The task is to find out at which pressure the mean nearest-neighbour distance of TiC (rock salt) equals 2.119 Å, within 0.001 Å, using calculations with LDA in CP2K 2026.2. We can only run the calculations at the following settings: 0, 4, 8 and 12 GPa. Values in between are not available.

We start at 0 GPa and get 2.128 Å. Our result is too high, so we need to move the setting. We know that pressure usually brings the atoms closer together. That points us to 8 GPa, which gives 2.110 Å. Following a straight line through the last two runs, the target should be at about 4.0 GPa. So we try 4 GPa, the nearest available setting, and get 2.119 Å. This falls within the tolerance, so the search is finished.

Below you will find all of the runs above, listed in the order in which they were done.

\begin{tabular}{lr}
\hline
pressure (GPa) & mean nearest-neighbour distance (Å) \\
\hline
0 & 2.128 \\
8 & 2.110 \\
4 & 2.119 \\
\hline
\end{tabular}